The volume per atom of crystals that contain lanthanum and the search for a match

This search runs through 14 crystals that contain lanthanum, one calculation at a time, until one has a volume per atom of 22.6 Å³, within 1.0 Å³. All calculations use r2SCAN in VASP.

To guide the choice, the table below gives the mean atomic mass of each candidate, which is known in advance.

```
candidate,mean atomic mass (u)
LaInPt (P-62m),149.60
Rb2LaAgCl6 (Fm-3m),63.04
La2TiO5 (Pnma),50.71
La2Te2S (P-3m1),113.02
La2ZnNiO6 (R-3),49.79
LaYO3 (C2/m),55.16
NaLaSn2O6 (I-42m),49.53
LaGa3 (Cu3Au type),87.02
La2YNbO7 (Ama2),51.97
NaLaTi2O6 (P4/mmm),35.36
SrLaBi (Imm2),145.17
LaAl2 (cubic Laves),64.29
LaInN2 (P4/mmm),70.44
LaNbSiGeO8 (I-4m2),38.38
```

The choice of candidates is guided by what earlier results show for crystals that contain lanthanum: a higher mean atomic mass usually comes with a larger volume per atom.

We start with LaInN2. Its volume per atom is 16.0 Å³. This is too low, so the next candidate should have a higher mean atomic mass: LaGa3, with 87.02 u. It gives 22.0 Å³. This result is within the tolerance, and so this crystal is the answer to the search.